At what pressure does Ba2FePbO6 (Fm-3m) get a mean nearest-neighbour distance of 2.1388 Å, within 0.0020 Å? Calculations with r2SCAN in the unnamed plane-wave code answer that. Keep in mind that calculations could only be done for 0, 3, 6, 9 and 12 GPa.

At 0 GPa, the first calculation comes out at 2.1513 Å. The value so far is too high. Since pressure usually brings the atoms closer together, the next setting to try is 6 GPa, which gave 2.1267 Å. The last two results, joined by a straight line, hit the target at roughly 3.0 GPa. So next is 3 GPa, giving 2.1387 Å. That matches 2.1388 Å within tolerance, so the search is done.